Task: find the biaxial strain in the (0001) plane that brings the minimum direct gap of SiC (wurtzite) to 3.837 eV. The result may deviate by 0.020 eV. We compute with PBE in VASP. The available settings are -1.5, -0.75, 0, +0.75 and +1.5 %. No others can be used.

The first run is at 0 %. It gives 3.943 eV. Too high. A single run cannot show the direction. The next run is at -1.5 %. It yields 4.134 eV. From the last two runs, a straight line gives about +0.83 %. We take +0.75 %, the nearest setting. It returns 3.845 eV. The target of 3.837 eV is met within the tolerance. The search stops here.